Target: a uniaxial stress of -1.856 GPa for TiTaSiGe (Pmmm), within 0.200 GPa. Setting to vary: strain along [100] under uniaxial stress. Each value is calculated with PET-OMAD-S in UPET 0.3.1. The available settings are -2, -1, +1 and +2 %. No other values can be run.

We start at +1 %. The result is 0.900 GPa. So far the value is too high. Physics helps here: more stretching needs more tensile stress. The next run therefore uses -2 % and gives -2.358 GPa. So the answer lies between -2 % and +1 %. Next we try -1 %. Result: -1.179 GPa. The neighbours -2 % and -1 % enclose the target of -1.856 GPa. Still, neither result is within the tolerance. The best available setting is -2 %, with -2.358 GPa. A linear estimate places the target at roughly -1.6 %.

The table sums up the runs. The rows follow the order of calculation.

\begin{tabular}{lr}
\hline
strain (\%) & uniaxial stress (GPa) \\
\hline
1 & 0.900 \\
-2 & -2.358 \\
-1 & -1.179 \\
\hline
\end{tabular}